For Si (P6_3/mmc), which share of Si replaced by Sn brings the maximum zone-centre vibration frequency to 461.5 cm⁻¹? We accept a result within 20.0 cm⁻¹. Calculations are done with PBE, using CP2K. Runs are possible only at 0, 25, 50, 75 and 100 %.

The first run is at 75 %. It gives 310.6 cm⁻¹.

The value is too low. We do not yet know the direction, so we try 50 %. This gives 335.2 cm⁻¹.

That moved toward the target but did not reach it. We continue to 25 %, which gives 452.1 cm⁻¹.

This meets the target of 461.5 cm⁻¹. The search took three runs.

The table sums up the runs. The rows follow the order of calculation.

| share replaced (%) | max. vibration at Γ (cm⁻¹) |
|---|---|
| 75 | 310.6 |
| 50 | 335.2 |
| 25 | 452.1 |